Setting the strain along [1-100] under uniaxial stress to hit a target transverse strain for B2PN (P3m1)

To find the strain along [1-100] under uniaxial stress that gives B2PN (P3m1) a transverse strain of -0.125 % (within 0.030 %), I ran MACE 0.3.16 with MACE-MPA-0 at several settings. We can only run it at -1, -0.5, +0.5 and +1 %.

I started at -1 %. That gave 0.254 %. We are too high at this point. It is known that a crystal that is stretched in one direction usually shrinks across it. That points to +0.5 %, which gives -0.130 %.

This lies within the tolerance of the target. The search took two runs. Interpolating between runs, exactly -0.125 % would be reached at about +0.480 %.